We look for the thickness of a film with (110) faces at which Si2N2O (Cmc2_1) has a band gap of 4.231 eV. A deviation of up to 0.020 eV is accepted. Each run is an r2SCAN calculation with the unnamed code. The list of possible settings is fixed: 4.7, 9.4, 14.1 and 18.8 Å. Runs at other settings are not possible.

The first run, at 14.1 Å, gives 4.331 eV. We are above the target. With one point the direction is unclear, so the next run is at 4.7 Å. It yields 3.967 eV. The target lies between the results at 4.7 Å and 14.1 Å. So the next run is at 9.4 Å, between them. It gives 4.230 eV. This value is close enough to the target of 4.231 eV. The search took three runs.